### Matching a target minimum direct gap within a set of crystals that contain indium

Among 13 crystals that contain indium, we look for one whose minimum direct gap comes to 1.369 eV, with a tolerance of 0.090 eV. We compute the minimum direct gap candidate by candidate, using LDA in VASP 6.6.1. From earlier calculations, I already know the formation energy of every candidate:

| candidate | structure | formation energy (eV/atom) |
|---|---|---|
| ScAlIn2O6 | Cm | −2.6917 |
| Lu2GaInO6 | P-6m2 | −2.9762 |
| Y3In5N8 | Cmm2 | −0.8147 |
| Ga5InN6 | P-3m1 | −0.2784 |
| GaIn6P7 | R3 | −0.2410 |
| In2Si2O7 | C2/m | −2.6271 |
| Y2Sc4InN7 | Cm | −1.8767 |
| In5AsP4 | R3m | −0.2080 |
| InBN2 | P-4m2 | −0.3029 |
| AlIn5N6 | P31m | −0.4400 |
| AlGa4In3P8 | R3m | −0.3277 |
| InAlN2 | R3m | −0.8519 |
| Ga3InO6 | R3 | −2.1462 |

The choice follows a trend from earlier results. In crystals that contain indium, the minimum direct gap is mostly smaller when the formation energy is higher.

The first candidate is Y2Sc4InN7, and its minimum direct gap is 0.910 eV. Because the result is too low, we move to a lower formation energy and choose In2Si2O7 (−2.6271 eV/atom). Its result is 3.034 eV. From a linear estimate based on the last two results, we expect the target near a formation energy of −2.0389 eV/atom. The nearest remaining candidate is Ga3InO6, at −2.1462 eV/atom, which yields 2.526 eV. The search toward the target of 1.369 eV ends without a match. Based on the results and the rule I follow, the formation energy should lie between −2.1462 eV/atom and −1.8767 eV/atom, but none of the candidates I have not yet tried falls there. The closest value belongs to Y2Sc4InN7: 0.910 eV.